Using PET-OMat-S in UPET, runs at several settings of biaxial strain in the (0001) plane are made until the mean nearest-neighbour distance of Ti4MoN5 (R-3m) lies within 0.001 Å of 2.117 Å. Only the following settings are available: -2, -1, 0, +1 and +2 %.

Run one is made at +1 % and gives 2.131 Å. Here the value is too high. It is known that stretching a crystal usually moves its atoms apart, so -1 % is chosen next. The run gives 2.117 Å. The search therefore ends here, after two runs, with a result close enough to 2.117 Å.